The task is to find, among 14 crystals of space group R3m, a crystal whose band gap is 0.47 eV within 0.07 eV. Each candidate is calculated in turn with revPBE, using GPAW.

Table: formation energy for each candidate, taken from earlier calculations.

| candidate | formation energy (eV/atom) |
|---|---|
| MgSnSeS | -0.7626 |
| Al3GaSb3As | -0.2362 |
| MgPbTeSe | -0.6985 |
| ZnSiN2 | -0.2816 |
| MgZnO2 | -1.8853 |
| MgPbSeS | -0.8470 |
| MgGeSeS | -0.6795 |
| FeAuSe2 | 0.0166 |
| KNbS3 | -0.9322 |
| GePb2C | 0.9407 |
| KNbO3 | -2.3867 |
| SnPbTeSe | -0.3929 |
| CoAuSe2 | 0.0771 |
| GeSn2C | 0.6382 |

Earlier results for crystals of space group R3m show that those with a higher formation energy mostly have a smaller band gap. This guides the choice of the next candidate.

Starting with MgPbSeS, the band gap comes out as 0.94 eV. The result is too high. With a higher formation energy of -0.2816 eV/atom, ZnSiN2 is next and gives 0.51 eV. This crystal is the one sought, and the search ends.